## Search among crystals that contain niobium for a given density

This experiment searches 12 crystals that contain niobium for a density of 6.4 g/cm³, with a tolerance of 0.2 g/cm³. The density of each candidate is obtained separately with PBEsol in VASP. Known mean atomic mass of the candidates:

\begin{tabular}{lrr}
\hline
candidate & structure & mean atomic mass (u) \\
\hline
Nb2CrN3 & I4/mmm & 47 \\
Nb2Ru & I4/mmm & 96 \\
Na4ScNbN4 & P2/m & 29 \\
ScNbGe2Te2 & P4mm & 90 \\
LiNb2AgN3F3 & C2 & 40 \\
NbVO4 & P-4m2 & 35 \\
NbRu2 & cubic Laves & 98 \\
Ti2NbWO8 & Pm & 42 \\
Li3NbTe3Se & R3m & 72 \\
NbCrSiC & R3m & 46 \\
Nb2FeRu & P4/mmm & 86 \\
Nb2VWO8 & Pmmm & 46 \\
\hline
\end{tabular}

Earlier work on crystals that contain niobium shows that a higher mean atomic mass is mostly found together with a higher density, and this is used to direct the search.

Nb2FeRu is calculated first, giving a density of 9.6 g/cm³. This is too high, so a crystal with a lower mean atomic mass is taken next: Nb2CrN3, with 47 u. It gives 7.8 g/cm³. Above target. Next: NbVO4, lower mean atomic mass (35 u). Result: 5.9 g/cm³. A straight line through the last two results puts the target at a mean atomic mass of about 38 u. Of the remaining candidates, LiNb2AgN3F3 (40 u) comes nearest, and it gives 5.2 g/cm³. Against the rule of thumb, LiNb2AgN3F3 lies further from the target than before. The mean atomic mass evidently does not decide the matter alone, and the search goes on. Since the value lies below the target, Nb2VWO8 is chosen for its higher mean atomic mass of 46 u. Its result is 6.8 g/cm³. The result exceeds the target. The next candidate therefore has a lower mean atomic mass: Ti2NbWO8 (42 u), which gives 6.4 g/cm³. That identifies the crystal in question, and the search stops here.